### Biaxial strain in the (001) plane required for a specified volume per atom in VFeP2S6 (C2)

At which biaxial strain in the (001) plane does the volume per atom of VFeP2S6 (C2) come to 19.8 Å³, within 0.1 Å³? Calculations with rVV10 in the unnamed code answer this. Only the settings -1, 0, +1 and +2 % can be run.

Run 1 at −1 %: 19.2 Å³. Status: too low. Because stretching a crystal usually gives it more volume, the search moves to 0 %, which yields 19.5 Å³. The last two runs, joined by a straight line, give an estimate of about +1.0 %. The next run is at +1 %, the nearest setting available, and gives 19.8 Å³. The target of 19.8 Å³ is met within tolerance, and the search stops here.